Using UPET with PET-OMat-S+D3(BJ), we determined which pressure brings the volume per atom of AlInCdTe4 (I-4) to 33.0 Å³, allowing a deviation of 0.1 Å³. Runs are available at 0, 1, 2 and 3 GPa and at no other settings.

The first run, at 3 GPa, gives 30.4 Å³. The value obtained so far is too low. Since pressure lowers the volume per atom, the next run was made at 2 GPa, which gives 31.2 Å³. The last two values, joined by a straight line, point to about −0.2 GPa. Since 0 GPa is the closest available setting, it was used next and gives 33.0 Å³. As this falls within the tolerance, the search stops, having taken three runs in total.